The question considered here is the biaxial strain in the (11-20) plane at which CoPdSO (R3m) attains an in-plane stress of −3.027 GPa, with a tolerance of 0.600 GPa. Calculations with PBE, carried out in CP2K, are used to answer it. Calculations are available only at -2, -1, +1 and +2 %.

The first run, at −2 %, gives −6.999 GPa.

So far the result is too low. It is known that more stretching needs more tensile stress. The search therefore moves to +1 %, and the result there is 3.114 GPa.

On a linear estimate from the last two points, the target would be met at about −0.8 %. A run at −1 %, the nearest setting available, gives −3.372 GPa.

The result meets the target of −3.027 GPa within the tolerance, so the search stops after three runs.